Which of the films that contain lithium has the wanted electron affinity

We are looking for a crystal among 13 films that contain lithium whose electron affinity is 1.95 eV, give or take 0.10 eV. Each candidate is calculated separately with HSE06@PBE in GPAW. Structure relaxation was done beforehand, using PBE.

The table below lists the band gap of each candidate, taken from earlier calculations.

| candidate | crystal structure | film | band gap (eV) |
|---|---|---|---|
| LiGaAsI(11-20) | R3m | 10.4 Å | 1.70 |
| Li2Zn3InN3(110) | – | 10 Å, In at the surface | 1.74 |
| LiYNCl(11-20) | R3m | 7.0 Å | 2.89 |
| Li2HfF6(11-20) | P-31m | 7.5 Å | 6.78 |
| NaLiSe(110) | – | 10 Å, Li at the surface | 3.12 |
| CsLiBr2(100) | P4/nmm | 7.8 Å | 5.18 |
| LiI(110) | rock salt | 4.3 Å | 4.79 |
| Li2O(111) | antifluorite | 16.0 Å | 4.32 |
| NaLiC2(100) | Imm2 | 4.1 Å | 4.85 |
| CaLiAs(10-10) | P-62m | 6.2 Å | 1.06 |
| Li2CO3(001) | C2/c | 8.7 Å | 6.73 |
| Li4CdP2(11-20) | R-3m | 4.4 Å | 2.00 |
| LiSiNO(100) | Pca2_1 | 13.1 Å | 5.07 |

Among films that contain lithium, a larger band gap mostly goes with a smaller electron affinity, according to earlier results. That helps us decide which candidate to try.

The first candidate is Li2Zn3InN3(110), and its electron affinity comes out as 3.19 eV. Since the result is too high, the next candidate should have a larger band gap. We take LiI(110) (4.79 eV) and get 1.95 eV. This is the crystal we were looking for, so the search stops here.